The search covers 13 crystals of space group P4/mmm that contain tungsten, looking for a maximum zone-centre phonon frequency without LO shift of 207 cm⁻¹ give or take 9 cm⁻¹. Each candidate is calculated in turn, with PBEsol in GPAW. The table lists the bulk modulus for each candidate, taken from earlier calculations.

```json
[
  {"candidate": "VWSi2Ge2", "bulk modulus (GPa)": 189.2},
  {"candidate": "Ta2CuW", "bulk modulus (GPa)": 223.7},
  {"candidate": "Cu2PtW", "bulk modulus (GPa)": 223.5},
  {"candidate": "Ta2IrW", "bulk modulus (GPa)": 277.5},
  {"candidate": "Ta2PtW", "bulk modulus (GPa)": 263.0},
  {"candidate": "PtWMo2", "bulk modulus (GPa)": 297.0},
  {"candidate": "WMoSi2Ge2", "bulk modulus (GPa)": 205.9},
  {"candidate": "NiW", "bulk modulus (GPa)": 285.7},
  {"candidate": "TaWSi2Ge2", "bulk modulus (GPa)": 196.0},
  {"candidate": "CoWSi2Ge2", "bulk modulus (GPa)": 186.5},
  {"candidate": "Al2PtW", "bulk modulus (GPa)": 203.1},
  {"candidate": "Ta2RuW", "bulk modulus (GPa)": 269.9},
  {"candidate": "AlCo2W", "bulk modulus (GPa)": 248.6}
]
```

Earlier results for crystals of space group P4/mmm that contain tungsten show that those with a higher bulk modulus mostly have a lower maximum zone-centre phonon frequency without LO shift. This guides the choice here, though the rule is drawn from crystals of space group P4/mmm that contain tungsten only.

1. VWSi2Ge2 is calculated first and gives 411 cm⁻¹.
2. Since the value is too high, Ta2RuW is chosen for its higher bulk modulus of 269.9 GPa. Its result is 208 cm⁻¹.

Having found the crystal that meets the target, the search stops after two runs.